Which strain along [100] under uniaxial stress brings the transverse strain of ZrIn2F6 (C2/m) to 0.25 % within 0.05 %? r2SCAN+SOC runs in the unnamed code decide it. Settings other than -2, -1, +1 and +2 % cannot be run.

Beginning at -2 %: 0.47 %. Value too high. Because a crystal that is stretched in one direction usually shrinks across it, the search moves to -1 %. Result: 0.28 %. This is within tolerance, and the search ends after two runs.